The task was to find the strain along [100] under uniaxial stress at which the volume per atom of Al2GaInO6 (Cm) reached 10.87 Å³, within 0.01 Å³. This was determined with PBE calculations in VASP. Only the settings -3, -2, -1 and 0 % were available for runs.

A first calculation at 0 % returned 10.96 Å³. It was known that stretching a crystal usually gives it more volume. As the current value was too high, the search moved to −2 %, which gave 10.87 Å³. The result met the target of 10.87 Å³ within the tolerance, so no further runs were made.